### Target density among crystals of space group Pmn2_1

Which of 10 crystals of space group Pmn2_1 has a density of 10.337 g/cm³, within 0.200 g/cm³? The density is calculated with HSE06 in the unnamed code, one candidate at a time. Candidates with their known mean atomic mass:

| candidate | mean atomic mass (u) |
|---|---|
| IrGeP | 99 |
| NbVO4 | 35 |
| TiVO4 | 27 |
| ScTiO3 | 28 |
| TiNiSi2 | 41 |
| VSnO4 | 39 |
| TiPtSiGe | 86 |
| GdYSc2O6 | 43 |
| ZnCu2SiS4 | 44 |
| NiPtSi2 | 77 |

Guide: for crystals of space group Pmn2_1, earlier results show a higher density mostly where the mean atomic mass is higher.

For TiPtSiGe, tried first, the density comes out at 8.976 g/cm³.

Too low. Next is IrGeP, whose mean atomic mass is higher (99 u). Result: 10.437 g/cm³.

So this crystal is the one sought.